Which of 14 crystals that contain aluminium has a volume per atom of 13.611 Å³, within 0.500 Å³? We calculated the volume per atom for one candidate at a time with PET-MAD-S 1.6 in UPET 0.3.1. Known values of the mean atomic mass for the candidates are as follows.

| candidate | structure | mean atomic mass (u) |
|---|---|---|
| ZnAlAsSe | R3m | 62 |
| Al3In3PN5 | P3m1 | 44 |
| TiAl2Cu | P-6m2 | 41 |
| AlGa3Sb4 | P3m1 | 90 |
| Al2GaIn2P5 | R3m | 51 |
| ScAlAs2 | P3m1 | 55 |
| AlN | P6_3/mmc | 20 |
| Al5As2P3 | C2 | 38 |
| Ti2TaAl12Mo | P4/mmm | 44 |
| NaAlPt3 | P6/mmm | 127 |
| Al4SbAs2P | Cm | 51 |
| Al3As2P | Imm2 | 44 |
| AlCuAg | R3m | 66 |
| Al4In2As5P | Pm | 62 |

Going by earlier results for crystals that contain aluminium, candidates with a higher mean atomic mass should mostly have a larger volume per atom, so the choice is made on that basis.

The first candidate is Al2GaIn2P5, with a volume per atom of 22.486 Å³. That is too high, so next is a crystal with a lower mean atomic mass: AlN, at 20 u. It gives 9.796 Å³. Linearly, the target should lie at a mean atomic mass of about 29 u. The nearest remaining crystal is Al5As2P3 (38 u), which gives 21.445 Å³. The closest result was 9.796 Å³, obtained for AlN. That is not close enough, as the results and the guiding rule indicate a mean atomic mass between 20 u and 38 u, and no candidate left untried lies in that range. The search therefore closes without a result.